Adjusting biaxial strain in the (010) plane to reach a chosen density for LuYTa2O8 (P2)

Aim: find the biaxial strain in the (010) plane at which LuYTa2O8 (P2) has a density of 8.939 g/cm³, within 0.020 g/cm³. The runs use PBEsol in VASP. Only -2.4, -1.2, 0, +1.2 and +2.4 % are on offer as run settings.

First run at +1.2 %: 8.624 g/cm³. −1.2 % was chosen next because stretching a crystal usually lowers its density and the last value was too low. It comes out at 8.835 g/cm³.

On a straight line through the last two results, the target would lie at about −2.4 %. The nearest setting to hand is −2.4 %. It gives 8.938 g/cm³. Inside the tolerance, so no further runs are needed. Three runs in all.